Goal: find, among 10 crystals that contain hafnium, a crystal with a mean nearest-neighbour distance of 2.27 Å, within 0.02 Å. We run r2SCAN+SOC in the unnamed plane-wave code on one candidate at a time.

We already have the mean atomic mass for every candidate, listed below.

```
candidate          structure  mean atomic mass (u)
Hf2Ni                 I4/mcm                   139
HfTaVN3                  P-6                    75
Ba2HfPbO6             P4/mmm                    76
HfO2                    Pbca                    70
HfTi2MoSi4                Pm                    60
HfAg                  P4/nmm                   143
Hf2TiCN2              I4/mmm                    74
ZrHfTa2Si2              Fmm2                   115
CaHfO3      cubic perovskite                    53
Hf2N               CdI2 type                   124
```

Earlier results for crystals that contain hafnium show that those with a higher mean atomic mass mostly have a larger mean nearest-neighbour distance. We can use that to guide the choice.

We begin with HfO2 and get a mean nearest-neighbour distance of 2.04 Å.

This is too low. A crystal with a higher mean atomic mass is next. This is ZrHfTa2Si2, with a mean atomic mass of 115 u. It gives 2.66 Å.

The value being too high, the search turns to Hf2TiCN2, which has a lower mean atomic mass (74 u). Its calculated value is 2.20 Å.

A linear estimate from the last two runs points to a mean atomic mass of around 80 u. So next is Ba2HfPbO6, at 76 u, and the result is 2.27 Å.

This crystal fits, and the search ends after four runs.